Take Pb4Te2SeS (R3m). Which biaxial strain in the (0001) plane gives it a density of 8.53 g/cm³, to within 0.01 g/cm³? We'll find out by running LDA in Quantum ESPRESSO. We can't pick any setting we like. We can run at 0, +1, +2 and +3 %, and only there.

Start with +2 %. It comes out at 8.39 g/cm³. So far the value is too low. We know that stretching a crystal usually lowers its density. So the next setting is 0 %. It gives 8.53 g/cm³. That is inside the tolerance. We end the search after two runs.